## Screening crystals of space group P6/mmm for a wanted density

Goal: among 15 crystals of space group P6/mmm, find one with a density of 3.37 g/cm³ (tolerance 0.30 g/cm³). Each candidate is calculated separately in VASP at the PBE level. For each candidate the table gives the mean atomic mass, which is known beforehand.

| candidate | mean atomic mass (u) |
|---|---|
| BaAg5 | 112.78 |
| Mg2CrB6 | 18.39 |
| BaSn5 | 121.81 |
| Ag2P | 82.24 |
| NaSb3O9 | 40.94 |
| LiZnC12 | 15.46 |
| Cs2Zn3SN2 | 65.25 |
| FeSb | 88.80 |
| LuYRu6C4 | 76.53 |
| ZrTi3B8 | 26.78 |
| Pb2Bi | 207.79 |
| Cs2Zn3SeN2 | 71.12 |
| FeSi | 41.97 |
| CaPd5 | 95.36 |
| In | 114.82 |

For crystals of space group P6/mmm, earlier results link a higher mean atomic mass with a higher density in most cases. Candidates are picked with this in mind. For FeSi, taken first, the density is 5.36 g/cm³. Since the value is too high, a crystal with a lower mean atomic mass is chosen next. This is LiZnC12, with 15.46 u, and it gives 1.91 g/cm³. The last two results, joined by a straight line, point to a mean atomic mass of about 26.68 u. Taking ZrTi3B8, at 26.78 u, gives 4.92 g/cm³. To bring the value down, Mg2CrB6 is chosen (mean atomic mass 18.39 u, lower). Result: 3.42 g/cm³. This is the crystal that was looked for, so the search stops here.